# Screening crystals of space group Imma for a prescribed volume per atom

Which of the 13 crystals of space group Imma has a volume per atom of 12.2 Å³? A result within 0.6 Å³ is accepted, and the volume per atom is obtained for each candidate separately from PBE calculations in VASP 6.6.1. The following table gives the known mean atomic mass of every candidate.

\begin{tabular}{lr}
\hline
candidate & mean atomic mass (u) \\
\hline
AlCu & 45.3 \\
InCuAu & 125.1 \\
AlCo & 43.0 \\
Ca3SiO & 32.9 \\
Si2Sn & 58.3 \\
Nb2CN & 53.0 \\
ZrSnS4 & 56.4 \\
CrFeCoO4 & 33.0 \\
MnFeCuO4 & 34.0 \\
TiSnS4 & 49.1 \\
Pb2TeS & 143.5 \\
MnSi12C2 & 27.7 \\
TiMoN & 52.6 \\
\hline
\end{tabular}

Among crystals of space group Imma, a higher mean atomic mass has mostly been found to go with a larger volume per atom. The choice of candidates is guided accordingly. The search is begun with Pb2TeS, for which 31.5 Å³ is obtained. Since the result exceeds the target, the next candidate should have a lower mean atomic mass. AlCo is chosen (43.0 u), and 12.1 Å³ is obtained. Since the target of 12.2 Å³ is met within the tolerance, this crystal is taken as the answer.